**Strain along [100] under uniaxial stress and the mean nearest-neighbour distance of In4SbAs3 (Cm): locating a target value**

The task is to find the strain along [100] under uniaxial stress at which In4SbAs3 (Cm) has a mean nearest-neighbour distance of 2.644 Å. A deviation of 0.001 Å is allowed. Each run is a calculation with PBEsol, done in VASP. Calculations are available only at -1.6, -0.8, 0, +0.8 and +1.6 %.

First, a run at 0 %. This gives 2.654 Å.

The value so far is too high. We know that stretching a crystal usually moves its atoms apart. So the next setting is -1.6 %, on the side this points to. It gives 2.644 Å.

That is within the tolerance, and no further run is needed.